Finding the biaxial strain in the (001) plane that gives GaP (zinc blende) a target minimum direct gap

This brief looks for the biaxial strain in the (001) plane at which GaP (zinc blende) has a minimum direct gap of 1.96 eV, to within 0.03 eV. The calculations use PBE+D3(BJ) and are run with SIESTA 5.4.2. For reference, the available settings are -2.4, -1.2, 0, +1.2 and +2.4 %, and no others.

We begin at 0 %, which gives 1.80 eV. The value is below the target, and a single run cannot tell the direction, so we try +1.2 % next. The result is 1.60 eV. From the last two runs, a linear estimate gives roughly -1.0 %. The next run is at -1.2 %, the nearest available setting, with a result of 1.88 eV. A linear estimate based on the two most recent runs points to about -1.9 %. Running at the nearest setting, -2.4 %, gives 1.95 eV. This lies within the tolerance, so the search ends after four runs.